## The elastic constant C12 of crystals that contain aluminium and a search for a set value

We search 8 crystals that contain aluminium for an elastic constant C12 of 105.5 GPa, allowing 4.0 GPa. One candidate at a time is calculated with SevenNet-0 in SevenNet. Previous calculations supply the volume per atom for all candidates. They are collected in the following table.

| candidate | volume per atom (Å³) |
|---|---|
| Al5SbP2N2 (R3m) | 17.4 |
| AlCoCu2 (P-3m1) | 12.4 |
| ZrMnAlCo (F-43m) | 14.3 |
| LaTiAl2O6 (P4/mmm) | 10.2 |
| Y2AlN3 (P6_3mc) | 16.1 |
| ZnAlGaSe4 (I-4) | 25.0 |
| Al2CoCu (Heusler) | 12.2 |
| Al5As4P (I-4) | 22.9 |

The choice of candidate rests on a trend from earlier results for crystals that contain aluminium. Those with a larger volume per atom mostly show a lower elastic constant C12.

We start with LaTiAl2O6 and obtain 176.1 GPa. This is too high, so the next candidate has a larger volume per atom: Al5SbP2N2, at 17.4 Å³. It gives 52.9 GPa. The linear estimate from the last two results places the target near a volume per atom of 14.3 Å³. The closest candidate left is ZrMnAlCo (14.3 Å³), which yields 125.5 GPa. A straight line through the last two results puts the target at a volume per atom of about 15.2 Å³. Of the remaining candidates, Y2AlN3 comes nearest, at 16.1 Å³, and gives 105.8 GPa. Its value matches the target of 105.5 GPa within the tolerance, so this is the crystal we were looking for.